Search over biaxial strain in the (0001) plane for the density of InGaZnO4 (R3m)

Which biaxial strain in the (0001) plane brings the density of InGaZnO4 (R3m) to 6.49 g/cm³, within 0.01 g/cm³? PBEsol calculations in SIESTA 5.4.2 are made at several settings to find out. The available settings are limited to -3, -2, -1 and 0 %.

Starting at 0 % gives a value of 6.29 g/cm³.
It is known that stretching a crystal usually lowers its density. The value so far being too low, -2 % was chosen next and gave 6.42 g/cm³.
A straight line through the last two runs reaches the target at about -3.1 %. The nearest available setting, -3 %, gives 6.49 g/cm³.
The target of 6.49 g/cm³ is met within the tolerance, and the search is complete.